### Searching crystals of space group Imm2 that contain phosphorus for a given formation energy

Among 10 crystals of space group Imm2 that contain phosphorus I want to find one with a formation energy of −0.22 eV/atom, within 0.01 eV/atom. The formation energy is computed with PBE+D3(BJ) in CP2K for one candidate after another. I start from the mean nearest-neighbour distance of the candidates, which is known from earlier calculations:

```
candidate,mean nearest-neighbour distance (Å)
GaIn2AsP2,2.451
Na3PN2O6,1.622
In5SbAs2P2,2.616
GaSb2As2P,2.561
In5AsP4,2.568
AlGaInP3,2.399
Ga3SbP2,2.410
B3SbP2,1.990
Al3SbP2,2.408
GaIn4As3P2,2.519
```

Earlier results for crystals of space group Imm2 that contain phosphorus show that those with a larger mean nearest-neighbour distance mostly have a higher formation energy. I use this to guide my choice.

1. For Ga3SbP2, the first candidate, I find −0.30 eV/atom.
2. That is too low, so I turn to a crystal with a larger mean nearest-neighbour distance: GaIn2AsP2, at 2.451 Å. It gives −0.27 eV/atom.
3. Since the value lies below the target, I choose a crystal with a larger mean nearest-neighbour distance. This is GaIn4As3P2 (2.519 Å), which gives −0.21 eV/atom.

The result lies within the tolerance of the target, which makes this the crystal I wanted.